**Dependence of the density of LuGa3 (Cu3Au type) on the strain along [111] under uniaxial stress**

Calculations with PBE, performed in the unnamed code, are used to find the strain along [111] under uniaxial stress at which LuGa3 (Cu3Au type) has a density of 8.442 g/cm³, allowing a deviation of 0.010 g/cm³. Calculations are available only at the settings 0, +1.5, +3 and +4.5 %.

Starting at 0 %, the calculation produces 8.521 g/cm³. The value so far is too high. Since stretching a crystal usually lowers its density, the next run used +1.5 %, which gave 8.449 g/cm³. This meets the target of 8.442 g/cm³ within the tolerance, and the search concludes after two runs.